I looked for a minimum direct gap of 1.7 eV, within 0.1 eV, among 11 crystals that contain indium. Each candidate was calculated in turn, using HSE06@PBE in GPAW. The structures were relaxed with PBEsol before these calculations.

For guidance I used the mean atomic mass, which is known for all of them:

```
candidate,mean atomic mass (u)
Al5InAs3P3 (Cm),47
Al7InN8 (P3m1),26
CaInAs (P3m1),77
GaIn2BAs4 (I-4),76
AlInAsP (Pm),62
AlGa4InAs2P4 (Cm),58
ZnIn2Se4 (Aem2),87
GaIn3P4 (Amm2),67
In2O3 (Ia-3),56
ZnIn2O4 (Pnma),51
Al2GaIn2P5 (C2),51
```

I chose by mean atomic mass. In earlier results for crystals that contain indium, crystals with a higher mean atomic mass mostly have a smaller minimum direct gap.

1. I started with GaIn2BAs4, which gave 1.1 eV.
2. The result was below the target. So I went to a lower mean atomic mass and chose AlInAsP (62 u). That gave 1.8 eV.

That matches 1.7 eV within the tolerance. This is the one. It took two runs.